Finding the strain along [001] under uniaxial stress at which TaNb5N6 (Imm2) reaches a given mean nearest-neighbour distance

At which strain along [001] under uniaxial stress does TaNb5N6 (Imm2) have a mean nearest-neighbour distance of 2.204 Å, within 0.001 Å? The calculations below, done with PBEsol in VASP, answer this. Runs are possible only at -3, -2, -1 and 0 %.

Starting at 0 % gives 2.211 Å.

The value so far is too high. Since stretching a crystal usually moves its atoms apart, the next run was −1 %, which gave 2.204 Å. This lies within the tolerance of the target, which ends the search.